**Locating a desired formation energy among crystals that contain calcium**

We sought, among 9 crystals that contain calcium, one with a formation energy of −1.271 eV/atom, within 0.100 eV/atom. The formation energy was calculated for one candidate at a time, using rSCAN in VASP.

As a starting point, the following table gives the mean nearest-neighbour distance of each candidate from earlier calculations.

```
candidate    structure  mean nearest-neighbour distance (Å)
Ca2Pb2BiSbS       I4mm                               2.8595
Ba2Ca2BiSbS       I4mm                               3.0295
CaMgPb2P4          I-4                               2.6156
CaTi2PbO6       P4/mmm                               2.0937
CaPb2         P6_3/mmc                               3.3223
CaZnSeS           P3m1                               2.4940
CaPbP2           I-42d                               2.6633
Ca2ScNbO6         Pmm2                               2.0154
CaZnSe2           P3m1                               2.5466
```

Among crystals that contain calcium, a larger mean nearest-neighbour distance has mostly gone with a higher formation energy in earlier results. The search was guided by this relation.

1. For CaMgPb2P4, the first candidate, the calculated formation energy is −0.267 eV/atom.
2. Next, CaTi2PbO6 was chosen for its smaller mean nearest-neighbour distance of 2.0937 Å, since the previous value was too high. It yields −3.004 eV/atom.
3. Following the linear estimate of about 2.4242 Å for the mean nearest-neighbour distance, the next candidate was CaZnSeS (2.4940 Å), which yields −1.389 eV/atom.
4. Assuming a linear relation between the last two points, the target corresponds to a mean nearest-neighbour distance of roughly 2.5232 Å. Among the candidates left, CaZnSe2 is closest at 2.5466 Å, and it yields −1.310 eV/atom.

This crystal is therefore the one sought, and the search ended after four runs.